Aim: among 9 crystals of space group P-43m that contain tellurium, find one with a band gap of 1.2 eV, within 0.1 eV. Candidates are calculated one by one with PBE in FLEUR. The structures were relaxed beforehand with PBEsol, a different method.

The table gives the known mean atomic mass for every candidate.

```
candidate  mean atomic mass (u)
Be4Te3Se                     62
Zn3CdTe4                    102
Zn4TeSe3                     78
Hg4Te3Se                    158
NbCu3Te4                     99
CdHg3Te4                    153
ScCoTe                       77
Mg4TeSe3                     58
Be4TeSe3                     50
```

Earlier results for crystals of space group P-43m that contain tellurium show that a higher mean atomic mass mostly goes with a smaller band gap, which guides the choice. First candidate: Be4Te3Se, with a band gap of 1.9 eV. The result is too high. Next comes NbCu3Te4, whose mean atomic mass is higher (99 u). It gives 0.9 eV. A straight line through the last two results puts the target at a mean atomic mass of about 88 u. Of those left, Zn4TeSe3 comes nearest (78 u) and gives 1.1 eV. This crystal is the one the search was looking for.